Finding the biaxial strain in the (0001) plane at which BaAlSiH (P3m1) has the desired mean nearest-neighbour distance

For BaAlSiH (P3m1), the biaxial strain in the (0001) plane is sought at which the mean nearest-neighbour distance equals 2.131 Å to within 0.001 Å. The calculations use PBEsol in the unnamed code. Calculations are possible at -2.4, -1.6, -0.8 and 0 % and at no other settings.

The initial run at 0 % gives a value of 2.140 Å. As stretching a crystal usually moves its atoms apart, and the present result is too high, the setting -1.6 % lies on the appropriate side. Its run gives 2.123 Å. The last two runs, joined by a straight line, point to about -0.85 %. At -0.8 %, the nearest setting available, the result is 2.132 Å. This value meets the tolerance, and no further runs are needed.

All runs described above are listed below in the order in which they were made.

```
strain (%)  mean nearest-neighbour distance (Å)
0                                         2.140
-1.6                                      2.123
-0.8                                      2.132
```